The task is to pick, from 9 crystals that contain copper, a crystal whose mean nearest-neighbour distance is 1.93 Å, give or take 0.02 Å. Each candidate is calculated in turn with PBEsol, using VASP.

Before we start, it helps to look at the known mean atomic mass of each candidate, listed below.

```
candidate            mean atomic mass (u)
Ba2LaTlCu2O7 (Pmm2)                    66
Cu3BiS3 (R-3)                          71
AlGaCu2Se2O2 (C2)                      52
CdCuS2 (R3m)                           60
Mn4CuO8 (R-3m)                         32
KCuS2 (Cmcm)                           42
Cd3Cu5 (Pmm2)                          82
Sr2CrCuO4 (P4/mmm)                     44
CoCuAgSn (Pmm2)                        87
```

Earlier results for crystals that contain copper show that those with a higher mean atomic mass mostly have a larger mean nearest-neighbour distance as well. We can use this to guide our choice among the candidates.

We begin the search with CoCuAgSn. The result is 2.62 Å. Since the value exceeds the target, the next candidate should have a lower mean atomic mass. The calculation for Mn4CuO8, whose mean atomic mass is 32 u, gives 1.93 Å. Because this result is within the tolerance, this crystal is the one we were looking for.